## Finding the strain along [001] under uniaxial stress that gives YNi2Si2 (I4/mmm) a target density of states near the Fermi level

The question is which strain along [001] under uniaxial stress brings the density of states near the Fermi level of YNi2Si2 (I4/mmm) to 0.575 states/eV per atom within 0.005 states/eV per atom. I calculate this with PBEsol in Quantum ESPRESSO. The available settings are -2, -1, 0, +1 and +2 %, and I have no runs between them.

I start at 0 %, which gives 0.616 states/eV per atom.
Too high so far. Since a single run does not fix the direction, I run at +2 % as well and get 0.668 states/eV per atom.
The last two runs, joined by a straight line, point to about -1.6 %. I take -2 % as the nearest setting and obtain 0.572 states/eV per atom.
This falls within the tolerance, so I ended the search.